# MoP (WC type): setting the mean nearest-neighbour distance by biaxial strain in the (10-10) plane

The task: find the biaxial strain in the (10-10) plane at which the mean nearest-neighbour distance of MoP (WC type) comes to 2.4876 Å, within 0.0010 Å. The runs use PBE in VASP 6.6.1. Only a limited set of settings is available. It consists of 0, +1.5, +3 and +4.5 %.

Run one is at 0 %. It yields 2.4604 Å.

Here the result is too low. It is known that stretching a crystal usually moves its atoms apart. Following this, we try +3 %. It yields 2.4790 Å.

Draw a straight line through the last two results. It hits the target at about +4.4 %. We run the nearest setting, +4.5 %, and get 2.4878 Å.

It meets the tolerance. In total the search took three runs.

The table below lists every run described above, in the order in which it was made.

```
strain (%),mean nearest-neighbour distance (Å)
0,2.4604
3,2.4790
4.5,2.4878
```